# Band gap of CaCdHg6S8 (P-42m) as a function of pressure

Calculations with HSE06@PBE in GPAW were used to find the pressure that brings the band gap of CaCdHg6S8 (P-42m) to 1.08 eV within 0.01 eV. Structural relaxation was carried out beforehand with PBE. The computed settings are restricted to 0, 2, 4 and 8 GPa.

The search starts at 4 GPa, with a result of 1.15 eV. The value is too high. To determine the direction of change, a second run at 8 GPa was made, which gives 1.26 eV. A linear estimate based on the last two runs gives about 1.5 GPa. Of the available settings, 2 GPa is closest. It yields 1.08 eV. This is within the tolerance, and the search ends after three runs.